# Among crystals that contain potassium, one with the right band gap

The goal is a crystal with a band gap of 3.70 eV, within 0.20 eV, from a pool of 11 crystals that contain potassium. Calculations with G0W0@PBE, run in ABINIT 10.8.3, check the candidates one by one. The structures themselves come from an earlier relaxation with PBE. The mean atomic masses of all candidates are known from the start:

| candidate | mean atomic mass (u) |
|---|---|
| K2Ca2SbAs (P4mm) | 59 |
| KBrO3 (R3m) | 33 |
| KCdF3 (cubic perovskite) | 42 |
| KNbO3 (Amm2) | 36 |
| K2Ca2BiAs (P4mm) | 74 |
| KNaHI (P4mm) | 47 |
| KCl (CsCl type) | 37 |
| KLiAu2S2 (Amm2) | 84 |
| CsKI2 (P-3m1) | 106 |
| KNaTe2H2 (Pm) | 53 |
| KMgSb (P4/nmm) | 62 |

Among crystals that contain potassium, a higher mean atomic mass has mostly gone with a smaller band gap in earlier results, and the search uses this to pick candidates.

The first candidate is KCdF3, with a band gap of 6.10 eV. Since the result is too high, the search turns to K2Ca2BiAs, whose mean atomic mass is higher at 74 u. Its result is 1.29 eV. A straight-line estimate from the last two runs calls for a mean atomic mass of around 58 u. Next comes K2Ca2SbAs, the nearest remaining candidate at 59 u, which gives 1.90 eV. That is too low, so the next candidate should have a lower mean atomic mass: KNaHI, at 47 u. It gives 5.64 eV. If the last two results are joined by a straight line, the target falls at a mean atomic mass of roughly 53 u. Of the remaining crystals, KNaTe2H2 (53 u) is nearest, and it yields 3.75 eV. This crystal meets the target, and the search stops here.